The aim is to identify the biaxial strain in the (001) plane for which the in-plane stress of HfTi2WSi4 (Pm) equals 4.2 GPa to within 0.9 GPa. This is addressed by calculations with UPET 0.3.1 at the PET-MAD-S 1.6 level. Runs are possible at -3, -1.5, +1.5 and +3 % only, and no other settings were considered.

A first run at -1.5 % gives -4.4 GPa.

The last value was found to be too low. This points to the side of +1.5 %, because more stretching needs more tensile stress, and a value of 4.4 GPa was obtained with that setting. Since the deviation from 4.2 GPa is within the tolerance, this setting was accepted and the search was terminated after two runs.